We have 13 crystals that contain copper. We want one with a density of 3.21 g/cm³, give or take 0.20 g/cm³. Each candidate is calculated separately with PBE in the unnamed plane-wave code.

Before starting, look at the mean atomic mass. The table gives it for all candidates.

| candidate | structure | mean atomic mass (u) |
|---|---|---|
| Cu2ZnSnS4 | I-4 | 54.9 |
| VCuSe2 | R-3m | 68.1 |
| Ta3Cu | Fm-3m | 151.6 |
| LiCuCl3 | P6_3/mmc | 35.4 |
| CuSn4 | I4/m | 107.7 |
| Cd2CuB2 | P6/mmm | 62.0 |
| CuSn5 | P-6m2 | 109.5 |
| CsCu | WC type | 98.2 |
| Cu2ZnSnSe4 | I-42m | 78.4 |
| CuH2 | P4/mmm | 21.9 |
| Cu3P2 | Pm-3m | 50.5 |
| Al7Cu | Fm-3m | 31.6 |
| Al4Cu | I4/mmm | 34.3 |

For crystals that contain copper, a higher mean atomic mass mostly goes with a higher density. Earlier results show this. It helps us pick the next candidate. The search starts at Cd2CuB2. There the density is 5.71 g/cm³. This result is too high. So we pick a crystal with a lower mean atomic mass. We choose Al4Cu, whose mean atomic mass is 34.3 u. It gives 3.71 g/cm³. By a straight line through the last two points, the target lies near 27.4 u in mean atomic mass. Al7Cu (31.6 u) is nearest and gives 3.33 g/cm³. So this crystal matches the target of 3.21 g/cm³. We can stop the search now.